You wanted to know what biaxial strain in the (110) plane brings the density of BaMoO3 (cubic perovskite) to 7.163 g/cm³, give or take 0.010 g/cm³. I ran PBEsol calculations in VASP to find out. The calculations can only be run at 0, +1, +2 and +3 %.

To begin with I did a run at +3 % and got 6.997 g/cm³. Because stretching a crystal usually lowers its density, a value that is too low tells you which side of the range to search. I therefore went to +2 % and got 7.079 g/cm³.

Fitting a straight line to the last two runs points to about +1.0 %. The run at +1 %, as close to that as the settings allow, gave 7.159 g/cm³. This meets the target of 7.163 g/cm³. The answer is therefore +1 %, with 7.159 g/cm³, found in three runs.